At which pressure does the lattice parameter c of Ge2Sb2Te3S2 (Cm) reach 9.029 Å, within 0.030 Å? Calculations with r2SCAN in GPAW answer this. Results can be obtained at 0, 2, 4 and 6 GPa only.

The search begins at 0 GPa, which gives 9.483 Å. So far the value is too high. It is known that pressure usually shortens the lattice parameters. This points to 2 GPa as the next setting. The result is 9.170 Å. The direction was right, but the step was too small. The next run is at 6 GPa and gives 8.908 Å. The linear estimate from the last two runs is about 4.2 GPa. The next run uses the nearest available setting, 4 GPa, and gives 9.029 Å. The result is close enough to the target. No further runs are needed.